## Finding the strain along [1-100] under uniaxial stress at which MgZnO2 (R-3m) reaches a given uniaxial stress

For MgZnO2 (R-3m), the strain along [1-100] under uniaxial stress was sought at which the uniaxial stress equalled 3.44 GPa to within 0.40 GPa. The runs used PBEsol in Quantum ESPRESSO. Runs were possible only at the following settings: -1.6, -0.8, +0.8 and +1.6 %.

The first run, at +0.8 %, gave 1.89 GPa.

The current value was too low, and more stretching needs more tensile stress. Accordingly, +1.6 % was chosen as the next setting. Its run gave 3.66 GPa. With the result within the tolerance around the target of 3.44 GPa, the search was complete after two runs.